The effective electron mass of crystals that contain tin: a search for a set value

The task is to find a crystal with an effective electron mass of 0.48 mₑ, within 0.02 mₑ. There are 10 crystals that contain tin to choose from. We calculate them one by one with vdW-DF-cx in SIESTA 5.4.2. We did not relax the structures again. They had been relaxed with PBEsol before. The table shows the band gap for each candidate. These values come from earlier calculations.

```
candidate       structure  band gap (eV)
Ca2TiSnO6          P4/mmm           1.84
BeSnO2              I-42d           0.60
Ge2SnN4                Pm           1.13
TiGe2SnO6          P4/mmm           1.50
SnSiO4                 P2           2.12
Si2SnPbO8              Pm           0.66
Zn2GeSnO6              R3           1.42
Hf3Si2Ge2SnO16       Pmm2           1.64
SiGeSn2O8             I-4           1.47
Si2SnO6                C2           3.39
```

The band gap helps us here. In earlier results for crystals that contain tin, crystals with a larger band gap mostly also had a larger effective electron mass.

First we calculate SiGeSn2O8. Its effective electron mass is 0.20 mₑ. Too low. We need a larger band gap, so we take SnSiO4 (2.12 eV). It gives 0.47 mₑ. This is the crystal we want. It took two runs to find it.